At which biaxial strain in the (0001) plane does the mean nearest-neighbour distance of GaSe (P6_3mc) come to 2.495 Å, within 0.001 Å? Calculations with PBE+D3(BJ) in GPAW 26.7.0 answer this. Runs can only be set up at the following settings: 0, +1.5, +3 and +4.5 %.

A first calculation at +1.5 % yields 2.476 Å.

So far the result is too low, and it is known that stretching a crystal usually moves its atoms apart. The search therefore continues with +3 % and obtains 2.485 Å.

Taking a straight line through the last two points, the target falls at about +4.7 %. Running at the nearest setting, +4.5 %, gives 2.495 Å.

That is close enough to 2.495 Å to lie within the tolerance, so the search stops after three runs.